Take GaCuS2 (P3m1). Which biaxial strain in the (0001) plane gives it a density of 4.352 g/cm³, to within 0.010 g/cm³? We'll find out by running PET-MAD-S 1.6 in UPET. We can't pick any setting we like. We can run at -4.5, -3, -1.5 and 0 %, and only there.

First run: −3 %. Result: 4.544 g/cm³. Our value is too high. Because stretching a crystal usually lowers its density, the next step is 0 %. It gives 4.350 g/cm³. That is within the tolerance. We stop here.